Selection among crystals of three elements by density

The aim is to identify, among 10 crystals of three elements, a crystal whose density is 8.26 g/cm³ within 0.20 g/cm³. Candidates are calculated sequentially with PBEsol, using the unnamed plane-wave code. For each candidate, the mean atomic mass is known in advance. The values are as follows.

```
candidate  structure  mean atomic mass (u)
HgPbSe2        P-4m2                 141.4
TiW2N3         P-6m2                  76.3
HfTiSe4           Pc                  90.4
Ca3V2O8         C2/m                  26.9
Ca3La3Cd2       R-3m                  95.2
SrVBi2        I4/mmm                 139.1
EuIn2Bi2       P-3m1                 159.9
NbVO4           Cmmm                  34.6
Al4As3P         Amm2                  45.5
Ge2SiN4       P2_1/m                  32.8
```

Earlier results for crystals of three elements show that those with a higher mean atomic mass mostly have a higher density. This guides the choice of candidates.

1. SrVBi2 is calculated first. Its density is 7.98 g/cm³.
2. The result is too low. The next candidate therefore has a higher mean atomic mass: HgPbSe2, at 141.4 u, which gives 6.98 g/cm³.
3. Against the rule of thumb, HgPbSe2 lies further from the target than the previous candidate. The mean atomic mass is therefore not the only factor, and the search goes on. Since the value falls short of the target, the search moves to a higher mean atomic mass and takes EuIn2Bi2 (159.9 u). Its result is 8.37 g/cm³.

This lies within the tolerance, which identifies this crystal as the one sought.